I searched 11 crystals of space group Pc for a mean nearest-neighbour distance of 2.5504 Å, with a tolerance of 0.0200 Å, calculating one candidate at a time with PBE in GPAW. These are the candidates and their mean atomic mass, which I already had.

| candidate | mean atomic mass (u) |
|---|---|
| GaAgSeS | 72 |
| Nb2AsP | 73 |
| HfNbO4 | 56 |
| Ti3PdSi4 | 45 |
| Al3Ga3Sb4As2 | 77 |
| CsRbCl8 | 50 |
| TaNbBi2 | 173 |
| HfTiSe4 | 90 |
| ZrHfSe4 | 98 |
| Ta2AsP | 117 |
| HfTiTe4 | 123 |

Earlier results for crystals of space group Pc suggest that the mean nearest-neighbour distance is mostly larger when the mean atomic mass is higher. That guided my choice.

The first run, on GaAgSeS, gives 2.4213 Å.

That is too low. The next candidate has a higher mean atomic mass. It is ZrHfSe4, at 98 u, and it gives 2.6567 Å.

A linear estimate from the last two results gives a mean atomic mass of roughly 86 u, so I went with HfTiSe4 (90 u), the closest left, and got 2.5768 Å.

Fitting a straight line to the last two results, the target should be at a mean atomic mass of roughly 87 u. The closest remaining candidate is Al3Ga3Sb4As2 (77 u), which gives 2.5865 Å.

That result for Al3Ga3Sb4As2 goes against the trend, so the mean atomic mass alone doesn't decide it. I continued from this point. With the value too high, the next candidate is Nb2AsP, with a lower mean atomic mass (73 u). It yields 2.5672 Å.

So this crystal is the answer, after five runs.